**Selection of crystals that contain molybdenum by Debye temperature**

The question was which of 13 crystals that contain molybdenum had a Debye temperature of 724.98 K, within 20.00 K. The Debye temperature was calculated for one candidate at a time with MACE-MPA-0 in MACE 0.3.16.

The candidates are listed below with their known mean atomic mass.

| candidate | mean atomic mass (u) |
|---|---|
| ZrMoN2 (P-3m1) | 53.8 |
| TaNbMo2 (Cmm2) | 116.4 |
| PtMo3 (Cu3Au type) | 120.7 |
| Ta4Co2WMo (P4/nmm) | 140.2 |
| Co4Ni3Mo (P-4m2) | 63.5 |
| VMo3N4 (P-3m1) | 49.4 |
| Zr3Ta3Mo2Si4 (Amm2) | 93.4 |
| Ta2MoSi6 (I4/mmm) | 69.6 |
| NiMoSi (half-Heusler) | 60.9 |
| ZrMo2 (cubic Laves) | 94.4 |
| Ti2MoSi4Ge2 (C222) | 49.9 |
| VCrMo2N4 (P-3m1) | 43.9 |
| Nb2V2MoC5 (R-3m) | 44.4 |

Earlier results for crystals that contain molybdenum showed that those with a higher mean atomic mass mostly had a lower Debye temperature, and this guided the choice of candidates.

The search began with ZrMoN2, which gave 555.42 K. A candidate with a lower mean atomic mass was needed because the result was too low. VCrMo2N4, with 43.9 u, gave 748.66 K. A straight line through the last two results put the target at a mean atomic mass of about 45.1 u. Of the remaining candidates, Nb2V2MoC5 came nearest, at 44.4 u, and it gave 732.58 K. The crystal therefore met the requirement, and the search stopped here.